The task is to find, among 15 films that contain silicon, a crystal whose density of states near the Fermi level is 0.230 states/eV per atom, within 0.030 states/eV per atom. Each candidate is calculated in turn with PBEsol as implemented in VASP. Values of the mean nearest-neighbour distance are already available for all candidates from earlier calculations and are summarized in the following table.

| candidate | crystal structure | film | mean nearest-neighbour distance (Å) |
|---|---|---|---|
| CoNi2Si6(100) | I4/mmm | 7.6 Å | 2.3028 |
| ZrSi(100) | Pnma | 10.4 Å | 2.5601 |
| TaSiGe(0001) | P3_212 | 13.3 Å | 2.5955 |
| WMoSi4(110) | C2/m | 8.9 Å | 2.5384 |
| MgScPtSi(10-10) | P6_3mc | 3.7 Å | 2.4525 |
| LuOs2Si2(100) | I4/mmm | 4.1 Å | 2.5073 |
| CaSi(100) | Cmcm | 4.5 Å | 2.6464 |
| TiWSi4(010) | Amm2 | 10.0 Å | 2.5206 |
| CoNiSiGe(010) | P2_1/m | 8.1 Å | 2.2468 |
| AlIr2Si2(10-10) | P-3m1 | 10.7 Å | 2.3820 |
| Ni2Pd3PtSi3(010) | Amm2 | 15.9 Å | 2.3421 |
| Ti3AlSi2(100) | – | 10 Å, Al at the surface | 2.4682 |
| CsFe2SiAs(100) | I4mm | 3.7 Å | 2.5214 |
| Ni2Si(111) | antifluorite | 15.2 Å | 2.2542 |
| TaSiC2(11-20) | R3m | 8.0 Å | 1.9031 |

The choice of the next candidate follows a tendency seen in earlier results for films that contain silicon, where a larger mean nearest-neighbour distance mostly goes with a higher density of states near the Fermi level. The search begins with AlIr2Si2(10-10). Its density of states near the Fermi level is 0.372 states/eV per atom. Because this is too high, the search moves to CoNi2Si6(100), a crystal with a smaller mean nearest-neighbour distance of 2.3028 Å. Its result is 0.256 states/eV per atom. The search thus ends with this crystal, which meets the target within the tolerance.